Out of 13 films that contain nitrogen, we wanted the one whose band gap is 1.651 eV, give or take 0.090 eV. Each candidate was calculated in turn with r2SCAN+D3(BJ)-ATM, using the unnamed plane-wave code. From earlier calculations, the mean nearest-neighbour distance of each candidate is already known:

| candidate | crystal structure | film | mean nearest-neighbour distance (Å) |
|---|---|---|---|
| MgGeN2(100) | Pna2_1 | 13.8 Å | 1.869 |
| ZnAlNO(100) | Pca2_1 | 13.7 Å | 1.834 |
| HfN(001) | rock salt | 4.5 Å | 2.224 |
| Y2ScInN4(010) | C2/m | 6.7 Å | 2.142 |
| ScInN2(110) | P4/mmm | 6.9 Å | 2.235 |
| CsCSN(100) | Pnma | 12.3 Å | 1.786 |
| Sc4InN5(110) | I4/mmm | 9.1 Å | 2.196 |
| InN(10-10) | wurtzite | 15.3 Å | 2.118 |
| YSc2N3(001) | Cmcm | 11.7 Å | 2.212 |
| Ba6NO3F2(010) | C2/m | 5.9 Å | 2.583 |
| Al2GaInN4(100) | I-4 | 6.8 Å | 1.858 |
| ScAlN2(110) | P4/mmm | 19.3 Å | 2.104 |
| MoN(10-10) | P6_3/mmc | 4.9 Å | 2.073 |

For films that contain nitrogen, earlier results suggest a trend: the mean nearest-neighbour distance and the band gap tend to move in opposite directions, so those with a larger mean nearest-neighbour distance mostly have a smaller band gap. This guides which one to pick.

For the first run I took MoN(10-10), and the result is 0.000 eV. That is too low, so the next candidate should have a smaller mean nearest-neighbour distance: CsCSN(100), with a mean nearest-neighbour distance of 1.786 Å. It gives 4.875 eV. Too high, so the next choice is a crystal whose mean nearest-neighbour distance is larger. That is MgGeN2(100), at 1.869 Å, and it comes out at 1.824 eV. So the search ends here with no hit. It is worth seeing how that conclusion is reached. The results and the guiding rule together say the wanted crystal should have a mean nearest-neighbour distance between 1.869 Å and 2.073 Å, and when I checked the candidates we had not run yet, none of them fell between those values. The closest result was MgGeN2(100)'s, at 1.824 eV.